We need the strain along [100] under uniaxial stress that brings the transverse strain of FeNiB2 (Amm2) to 0.4 %, within 0.1 %. Runs are made with PET-OMat-S in UPET 0.3.1. The calculations cover -1.5, -0.75, +0.75 and +1.5 %. No other settings are available.

We begin at −0.75 % and get 0.2 %.

It is known that a crystal that is stretched in one direction usually shrinks across it. The value is too low, so −1.5 % is the next setting. It gives 0.5 %.

The result is close enough to 0.4 %. The search ends here, after two runs.